# ZrTiPb2O6 (P4/mmm): the pressure needed for a wanted lattice parameter a

At which pressure does the lattice parameter a of ZrTiPb2O6 (P4/mmm) reach 5.6494 Å, within 0.0050 Å? I answer this with PBE calculations in VASP. Runs are available at 0, 2.5, 5, 7.5 and 10 GPa and at no other settings.

Starting at 0 GPa, I get 5.7490 Å. My current result is too high, and pressure usually shortens the lattice parameters. I therefore chose 5 GPa and obtained 5.6952 Å. From a straight line through the last two points, the target lies at roughly 9.3 GPa. I use 10 GPa and get 5.6476 Å. This meets the target within the tolerance, which ends the search after three runs.